Determination of the strain along [0001] under uniaxial stress that yields a prescribed density in Ti2Al3PtRu4 (R3m)

For Ti2Al3PtRu4 (R3m), the strain along [0001] under uniaxial stress giving a density of 9.014 g/cm³ within 0.010 g/cm³ is searched for, using PET-OMat-S as implemented in UPET. The settings considered here are restricted to -3, -1.5, 0, +1.5 and +3 %.

The search is begun at 0 %, where 9.131 g/cm³ is found. It is known that stretching a crystal usually lowers its density. With the current value too high, the calculation was therefore repeated at +3 %, which yielded 9.015 g/cm³. The result is therefore sufficiently close to the target of 9.014 g/cm³, and no further runs were needed.